Finding a suitable maximum zone-centre phonon frequency without LO shift among crystals that contain phosphorus

The aim is to find, among 10 crystals that contain phosphorus, a crystal with a maximum zone-centre phonon frequency without LO shift of 557 cm⁻¹, allowing 10 cm⁻¹. Calculations with PET-OMat-S in UPET 0.3.1 are done for one candidate after another. Earlier calculations give the volume per atom of each candidate, as listed in the following table.

```
candidate   structure  volume per atom (Å³)
Ta3VP4           Pmm2                 15.34
Ta2VP3            P-6                 17.06
B4PN3              Pm                  7.33
Ga3As2P          Imm2                 22.78
Sn3P2S3         P-62m                 22.13
GaIn2As2P        Imm2                 26.49
AlGa2In3P6         Pm                 23.51
GaFe3P          Pm-3m                 14.46
Cs4PBr           R-3m                 54.44
Mg6SnP           Amm2                 22.25
```

Within crystals that contain phosphorus, earlier results link a larger volume per atom to a lower maximum zone-centre phonon frequency without LO shift in most cases, which offers a guide for the search.

The first candidate is Sn3P2S3, and its maximum zone-centre phonon frequency without LO shift comes out as 264 cm⁻¹.

That falls short of the target, which points to a smaller volume per atom. The next candidate is B4PN3 (7.33 Å³), and it yields 1077 cm⁻¹.

A straight line through the last two results puts the target at a volume per atom of about 16.80 Å³. Among the remaining candidates, Ta2VP3 comes nearest, at 17.06 Å³, and it gives 409 cm⁻¹.

As the value is too low, the next candidate should have a smaller volume per atom. For GaFe3P, with 14.46 Å³, the calculation gives 558 cm⁻¹.

Since this result falls within the tolerance, this is the crystal that was sought, found after four runs.